We look for a Fermi velocity of 4.074 ×10⁵ m/s, to within 0.100 ×10⁵ m/s, among 14 crystals of space group P3m1, calculating the candidates one by one with PBE in Quantum ESPRESSO 7.5. The calculations start from structures that had already been relaxed with PBEsol. The mean atomic mass needs no new calculation. The values for all candidates are these:

| candidate | mean atomic mass (u) |
|---|---|
| CuPtIr | 150.3 |
| Co2NiRu | 69.4 |
| MnFe2Co | 56.4 |
| CuIr | 127.9 |
| MnWAsP | 86.2 |
| Cu2NCl | 44.1 |
| SiPbBi2 | 163.3 |
| Mn2PCl | 44.1 |
| TaVCN | 64.5 |
| CoRh | 80.9 |
| Mn2SeS | 55.2 |
| Co2NiIr | 92.2 |
| Ni2SO | 41.4 |
| FeCo2Ni | 58.1 |

Among crystals of space group P3m1, a higher mean atomic mass has mostly gone together with a higher Fermi velocity in earlier results. This helps us decide which candidate to try.

Starting with MnWAsP, we get 3.475 ×10⁵ m/s. The result is below the target, so we pick a crystal with a higher mean atomic mass. Co2NiIr, at 92.2 u, gives 2.625 ×10⁵ m/s. Co2NiIr takes us further from the target, which the rule of thumb does not predict. The mean atomic mass alone does not decide the outcome, so the search goes on. To bring the result up, we choose CuIr, whose mean atomic mass is higher at 127.9 u. The calculation gives 4.106 ×10⁵ m/s. Its value matches the target of 4.074 ×10⁵ m/s within the tolerance, so this is the crystal the search was meant to find.